We're searching for the share of S replaced by Te that gives WMoSeS3 (single layer) a lattice parameter a of 3.29 Å, plus or minus 0.02 Å, by running PBEsol in GPAW at several settings. We can only run the calculation at a fixed set of settings, namely 0, 33.3, 66.7 and 100 %.

So first we try 66.7 %. That gives 3.34 Å.

That's over the target, and a single run doesn't show the direction. So we try 100 %, and that gives 3.43 Å.

If we draw a straight line through the last two runs, it reaches the target at about 48 %. The nearest setting we can use is 33.3 %, and that gives 3.26 Å.

The search stops with no setting found. The two neighbours 33.3 % and 66.7 % bracket the target, 3.29 Å, but both results are outside the tolerance. We report 33.3 % as the closest, at 3.26 Å, and note that a straight line between the two results reaches the target at about 46 %.